The minimum direct gap of Zn2Al3InO8 (Cm) should come to 2.136 eV, within 0.006 eV. I search over the strain along [100] under uniaxial stress, with PBE in VASP. I can only run the calculation at -1, 0, +1 and +2 %.

The first run, at 0 %, gives 2.098 eV. Too low. One run does not show which way to go, so I try +2 %. It gives 2.014 eV.

A linear estimate gives about -0.9 %. I take -1 %, the nearest setting, and get 2.136 eV. That is within the tolerance, so I stop here.